### Which of the crystals of three elements has the wanted mean nearest-neighbour distance

To find which of 10 crystals of three elements had a mean nearest-neighbour distance of 1.8587 Å (tolerance 0.0500 Å), I calculated the mean nearest-neighbour distance candidate by candidate using SIESTA 5.4.2 with WC. Here is the mean atomic mass for each candidate, which was known beforehand.

| candidate | structure | mean atomic mass (u) |
|---|---|---|
| NaLiTe2 | P3m1 | 71.28 |
| SnPbTe2 | P4/mmm | 145.28 |
| VPb3N3 | Cmcm | 102.08 |
| Cs2PtCl6 | Fm-3m | 74.84 |
| NbVC | P3m1 | 51.95 |
| Y2GaN3 | I4/mmm | 48.26 |
| HfRu2W | Pmmm | 141.12 |
| InTl2Br3 | Cmmm | 127.22 |
| Zn3BeO4 | I-42m | 33.64 |
| SrHfO3 | R3m | 62.82 |

For crystals of three elements, a higher mean atomic mass had mostly gone with a larger mean nearest-neighbour distance in earlier results. I chose candidates with that in mind.

My first pick was Cs2PtCl6, with a result of 2.6170 Å. Since the value was too high, I went for Zn3BeO4, with a lower mean atomic mass of 33.64 u. It came out at 1.7814 Å. A linear estimate from the previous two results put the target at a mean atomic mass near 37.45 u. Next was Y2GaN3, whose mean atomic mass of 48.26 u was the closest left, and it came out at 2.2092 Å. No untried candidate had a mean atomic mass between 33.64 u and 48.26 u, which is where the results and the search rule placed the crystal we were after. I closed the search at that point. The closest value came from Zn3BeO4, at 1.7814 Å.